The task is to tune the biaxial strain in the (0001) plane for InTlS3 (R3m) until its volume per atom is 22.56 Å³, give or take 0.03 Å³. Each run is a PBE+D3(BJ) calculation in GPAW 26.7.0. Only -1, 0, +1 and +2 % can be used as settings.

We start at +2 %. The result is 22.75 Å³. The value so far is too high. Since stretching a crystal usually gives it more volume, the next setting is +1 %. It gives 22.56 Å³. This is within the tolerance. The search ends after two runs.